Among 11 crystals of space group I-42m, we look for one with a minimum direct gap of 0.93 eV within 0.10 eV. The minimum direct gap is calculated for one candidate at a time with LDA in SIESTA. Before these calculations, the structures were relaxed with PBEsol.

Below, each candidate is listed with its known mean atomic mass.

```
candidate   mean atomic mass (u)
Zr3HfO8                    48.35
Zr3HfS8                    59.05
Al2GaBN4                   23.82
GeSn3O8                    46.40
CdCu2SiTe4                 97.25
CaLi2SiO4                  18.25
SrCaTi2O6                  31.94
SrCaZr2O6                  40.61
Zr3HfSe8                   90.33
CaLi2GeO4                  23.82
CaLi2PbO4                  40.64
```

Among crystals of space group I-42m, a higher mean atomic mass mostly goes with a smaller minimum direct gap. This is known from earlier results. We use it to choose the next candidate. Starting with Zr3HfO8, the result is 4.03 eV. This result is too high, so the next candidate should have a higher mean atomic mass. It is Zr3HfSe8, with a mean atomic mass of 90.33 u, and gives 0.63 eV. The value lies below the target. The next choice is Zr3HfS8, with a lower mean atomic mass of 59.05 u. It gives 0.90 eV. The crystal therefore meets the target. No further candidates were examined.